Problem: at which pressure does the volume per atom of InBSbP (R3m) reach 21.1 Å³, within 0.1 Å³? Calculations with PBE+D3(BJ) in CP2K 2026.2 answer this. The set of settings for which results can be obtained is limited to 0, 1.5, 3 and 6 GPa.

The search begins at 0 GPa, where the value is 21.9 Å³. With the value too high, the next setting is chosen on the side indicated by physics: pressure lowers the volume per atom. This gives 1.5 GPa, with the result 21.5 Å³.

A line through the last two points meets the target at about 3.0 GPa. The run at 3 GPa, the nearest setting, yields 21.1 Å³. This meets the target 21.1 Å³ within the tolerance. The search ends, having taken three runs.